At which strain along [0001] under uniaxial stress does the minimum direct gap of InAlN2 (P3m1) come to 0.68 eV, within 0.01 eV? Calculations with PBE in SIESTA answer this. Runs are available only at the following settings: 0, +0.5, +1 and +1.5 %.

The first calculation is done at +1 % and comes out at 0.60 eV.

The value is below the target, and a single run cannot tell the direction. A second run at +0.5 % gives 0.64 eV.

The last two runs, joined by a straight line, give an estimate of about 0.00 %. The next run therefore goes to 0 %, the nearest available setting, giving 0.68 eV.

This result is close enough to the target of 0.68 eV, and the search stops after three runs.

All runs from this section are collected below, in the order in which they were made.

```
strain (%)  minimum direct gap (eV)
1                              0.60
0.5                            0.64
0                              0.68
```